# A screen of crystals with the half-Heusler structure for a chosen density

Which of 16 crystals with the half-Heusler structure has a density of 5.7 g/cm³, within 0.3 g/cm³? We calculate the density one candidate at a time with r2SCAN in the unnamed plane-wave code. The table below gives the known mean atomic mass of each candidate.

```json
[
  {"candidate": "LaPtSb", "mean atomic mass (u)": 152},
  {"candidate": "ZrNiSn", "mean atomic mass (u)": 90},
  {"candidate": "YPtBi", "mean atomic mass (u)": 164},
  {"candidate": "ScPdSn", "mean atomic mass (u)": 90},
  {"candidate": "ZrCoAs", "mean atomic mass (u)": 75},
  {"candidate": "ScPtBi", "mean atomic mass (u)": 150},
  {"candidate": "ZrCoSb", "mean atomic mass (u)": 91},
  {"candidate": "ZrCoBi", "mean atomic mass (u)": 120},
  {"candidate": "CsNaSe", "mean atomic mass (u)": 78},
  {"candidate": "MgBeC", "mean atomic mass (u)": 15},
  {"candidate": "AlGaAu", "mean atomic mass (u)": 98},
  {"candidate": "LiAgO", "mean atomic mass (u)": 44},
  {"candidate": "LaPdSn", "mean atomic mass (u)": 121},
  {"candidate": "TiAlCu", "mean atomic mass (u)": 46},
  {"candidate": "RbNaSe", "mean atomic mass (u)": 62},
  {"candidate": "LiInSn", "mean atomic mass (u)": 80}
]
```

Among crystals with the half-Heusler structure, a higher mean atomic mass has mostly gone with a higher density in earlier results, which helps us decide what to try. We start with YPtBi, whose density comes out as 10.9 g/cm³. Since the result is above the target, we pick a crystal with a lower mean atomic mass, namely ScPdSn (90 u). It gives 6.9 g/cm³. Linear estimate from the last two results: a mean atomic mass of about 68 u. The nearest remaining candidate is RbNaSe, with 62 u, and it gives 2.9 g/cm³. A straight line through the last two results puts the target at a mean atomic mass of about 82 u. Of the crystals left, LiInSn comes nearest, at 80 u, and gives 5.8 g/cm³. This crystal is the one we were looking for, and the search stops here.